Calculations with vdW-DF2 in SIESTA are made for one candidate at a time to find which of 14 crystals that contain phosphorus has a band gap of 1.25 eV to within 0.07 eV. The crystal structures were relaxed with PBEsol beforehand.

The table below gives the mean atomic mass of every candidate, known in advance.

| candidate | structure | mean atomic mass (u) |
|---|---|---|
| GaP | zinc blende | 50.3 |
| WP2 | C2/m | 81.9 |
| AlInAsP | Pmm2 | 61.9 |
| Al2In2AsP3 | Fmm2 | 56.4 |
| AlIn3PN3 | Pm | 55.6 |
| GaIn3Sb2P2 | Fmm2 | 90.0 |
| InP | zinc blende | 72.9 |
| GaInSbP | Pmm2 | 84.3 |
| Al2Ga2InP5 | R3m | 46.3 |
| Al2In2As3P | Fmm2 | 67.4 |
| AlInSn4P2 | P-6m2 | 84.8 |
| In2SbP | P-4m2 | 95.6 |
| AlP | zinc blende | 29.0 |
| GaP | wurtzite | 50.3 |

In earlier results for crystals that contain phosphorus, mean atomic masses and band gaps mostly moved in opposite directions: a higher mean atomic mass, a smaller band gap. This trend guides the selection here.

The first candidate is Al2In2AsP3. Its band gap comes out as 1.60 eV.

Above target. The next candidate, Al2In2As3P, has a higher mean atomic mass of 67.4 u and returns 1.02 eV.

A straight line through the two latest points meets the target near a mean atomic mass of 63.0 u, so AlInAsP (61.9 u) is chosen. Result: 1.25 eV.

That matches the target of 1.25 eV, so this crystal is the one sought. The search is complete after three runs.